The biaxial strain in the (0001) plane that brings the minimum direct gap of WMoSeS3 (P3m1) to 2.35 eV ± 0.02 eV is sought, using PBEsol0 in PySCF 2.15.1. Geometries come from an earlier relaxation with PBE+D3(BJ). Permitted settings for the runs are -1.6, -0.8, 0 and +0.8 %. Intermediate values are not available.

Run 1 is at -1.6 %: 2.59 eV.

The first run already used a setting at the end of the range, and its value came out too high. That leaves only the settings on one side of it, so the next run uses 0 %. It gives 2.34 eV.

This is close enough to 2.35 eV. The search is complete.